The workflow varies the pressure for Sr2ZnWO6 (Fm-3m). It stops when the calculated band gap is within 0.007 eV of 2.736 eV. All runs use PBEsol in GPAW. Runs are possible only at the following settings: 0, 2, 4 and 8 GPa.

The first run is at 0 GPa. It gives 2.804 eV. The first run used the setting at one end of the range, and its value is too high. Only settings on one side of it remain. The next run uses 4 GPa. It gives 2.735 eV. This meets the tolerance. The workflow ends the search. The exact target of 2.736 eV corresponds to about 3.94 GPa, interpolated from the runs.